## Search across crystals of space group R3m that contain arsenic for a given volume per atom

Among 13 crystals of space group R3m that contain arsenic, we look for one whose volume per atom lies within 0.50 Å³ of 26.36 Å³. The calculations use SIESTA at the vdW-DF-cx level, one candidate at a time.

Below, the candidates are listed together with their mean atomic mass, which is known beforehand.

```
candidate	mean atomic mass (u)
GaIn4Sb4As	109.10
In2AsP	83.88
CuGeAsS	60.79
Ga4SbAs2P	72.68
Al4SbAs2P	51.31
AlInAs2	72.91
NiAgAsCl	69.23
Mg2AsBr	50.86
B4SbAs2P	43.23
GaIn3Sb2As2	100.94
In4BSb4As	103.21
BeSiAs2	46.74
In4SbAs2P	95.23
```

In earlier results for crystals of space group R3m that contain arsenic, crystals whose mean atomic mass is higher mostly have a volume per atom that is larger as well. This trend steers the search.

The calculation for Al4SbAs2P, the first candidate, yields a volume per atom of 24.35 Å³.

The last result is short of the target, so the search moves to NiAgAsCl, which has a higher mean atomic mass (69.23 u). It returns 17.75 Å³.

The rule of thumb fails for NiAgAsCl, whose result lies further from the target. The mean atomic mass alone does not decide the outcome, and the search carries on. Since the value is too low, In4BSb4As is tried next because of its higher mean atomic mass of 103.21 u. Its result is 30.85 Å³.

From the last two results, a linear estimate places the target at about 91.56 u in mean atomic mass. Among those left, In4SbAs2P is nearest, with 95.23 u, and returns 29.90 Å³.

As the value exceeds the target, a crystal with a lower mean atomic mass is chosen next. This is In2AsP, at 83.88 u, and the result is 27.50 Å³.

A straight line through the last two results puts the target at a mean atomic mass of about 78.49 u. Of the remaining candidates, AlInAs2 comes closest (72.91 u), and it gives 26.15 Å³.

With this result inside the tolerance, the crystal sought has been found.